# On the dependence of the entropy at 298 K of Si (diamond) on share of Si replaced by C

The question taken up next concerns Si (diamond): which share of Si replaced by C gives it an entropy at 298 K of 2.5 J/(K·mol of atoms), to within 0.8 J/(K·mol of atoms)? It is settled by calculations with PBEsol in VASP. Calculations are available at 0, 62.5, 87.5 and 100 % and at no other settings.

We begin at 87.5 %, where the calculation yields 4.3 J/(K·mol of atoms). Because one result cannot indicate the direction, and this one lies above the target, a second point at 62.5 % is calculated. It comes out at 7.3 J/(K·mol of atoms).

Having gone in the wrong direction, the search continues on the opposite side at 100 %, where the result is 2.4 J/(K·mol of atoms). The target of 2.5 J/(K·mol of atoms) is thereby met within the tolerance, after three runs in all. By interpolation between the runs, a value of exactly 2.5 J/(K·mol of atoms) lies at about 99.3 %.